Finding the pressure at which ZnHgS2 (P6_3mc) reaches a target mean nearest-neighbour distance

Calculations with r2SCAN in VASP 6.6.1 are used to find the pressure at which the mean nearest-neighbour distance of ZnHgS2 (P6_3mc) equals 2.3403 Å within 0.0020 Å. Runs are restricted to 0, 1.5, 3 and 4.5 GPa, and the search is confined to these settings.

The search begins at 0 GPa, with a result of 2.3881 Å. It is known that pressure usually brings the atoms closer together. Because the current value is too high, the next run used 3 GPa and obtained 2.3548 Å.

The last two runs, joined by a straight line, point to about 4.3 GPa. At 4.5 GPa, the nearest available setting, the result is 2.3400 Å. That result is within the tolerance, and the search stops after three runs.